Target for Ge7Sn (P3m1): a volume per atom of 25.094 Å³, within 0.080 Å³. I change the biaxial strain in the (0001) plane and calculate each setting with r2SCAN+rVV10 in the unnamed plane-wave code. I can only run the calculations at 0, +1, +2 and +3 %.

The first run, at 0 %, gives 24.050 Å³. So far the result is too low. I know that stretching a crystal usually gives it more volume, so the next setting to try was +2 %. It gave 24.867 Å³. The last two runs, joined by a straight line, point to about +2.6 %. The closest I can take is +3 %, which gives 25.282 Å³. End of search, no setting found. The results for the neighbouring settings +2 % and +3 % bracket 25.094 Å³, yet both miss the tolerance. Best is +3 %, giving 25.282 Å³. By linear interpolation the target would sit near +2.5 %.